I want to know at which strain along [0001] under uniaxial stress the uniaxial stress of AlIn2P3 (P3m1) reaches 1.575 GPa, within 0.100 GPa. I answer this with GFN1-xTB calculations in tblite. The available runs cover -1.6, -0.8, +0.8 and +1.6 % and nothing in between.

At +0.8 % the result is 0.749 GPa. At this point the value was too low, and it is known that more stretching needs more tensile stress. Following that, I tried +1.6 %, which gave 1.516 GPa. This result meets the target within the tolerance, and two runs were enough.